Finding the biaxial strain in the (001) plane at which FeCo (Pmm2) reaches a target mean nearest-neighbour distance

The mean nearest-neighbour distance of FeCo (Pmm2) is to be brought to 2.431 Å, within 0.003 Å, by choosing the biaxial strain in the (001) plane. The calculations use LAMMPS 22 Jul 2025 with MEAM. Calculations can be done at -3, -2, -1 and 0 % and at no other setting.

At 0 %, the first run gives 2.441 Å. It is known that stretching a crystal usually moves its atoms apart. With the current value too high, the search continues at -2 %, which yields 2.413 Å. A straight line through the last two runs reaches the target at about -0.7 %. The nearest setting available is -1 %, which gives 2.433 Å. With this value the target of 2.431 Å is met, and no further run is needed.